**A search of crystals that contain fluorine for a prescribed minimum direct gap**

This section searches 13 crystals that contain fluorine for a minimum direct gap of 9.24 eV within 0.30 eV, calculating one candidate at a time with optB88-vdW in CP2K.

The following table lists the candidates together with their volume per atom, taken from earlier calculations.

| candidate | structure | volume per atom (Å³) |
|---|---|---|
| AuSbF4 | Cmmm | 18.61 |
| AuBiNF | P3m1 | 19.36 |
| LiF | rock salt | 8.30 |
| KF | rock salt | 18.90 |
| CuBiNF | P3m1 | 17.73 |
| KAgF4 | I4/mcm | 16.53 |
| NaF | rock salt | 12.46 |
| BaClF | P4/nmm | 23.93 |
| Cs2PtI3F3 | Fmm2 | 32.59 |
| K2NaScF6 | Fm-3m | 15.03 |
| CaF2 | fluorite | 13.74 |
| LiYI2F2 | R3m | 25.94 |
| InF3 | R-3c | 14.55 |

Within crystals that contain fluorine, those with a larger volume per atom have in earlier results mostly shown a smaller minimum direct gap. The next candidate is chosen with this in mind. The first candidate is BaClF, whose minimum direct gap comes out as 5.84 eV. Too low a result calls for a smaller volume per atom. The candidate CuBiNF, at 17.73 Å³, gives 0.68 eV. The result for CuBiNF moved away from the target, contrary to the rule of thumb, so the volume per atom alone does not determine the outcome. The search continues. Since the value is too low, the search moves to a smaller volume per atom and takes LiF (8.30 Å³), which yields 9.16 eV. The crystal thus meets the target of 9.24 eV, and no further candidate is examined.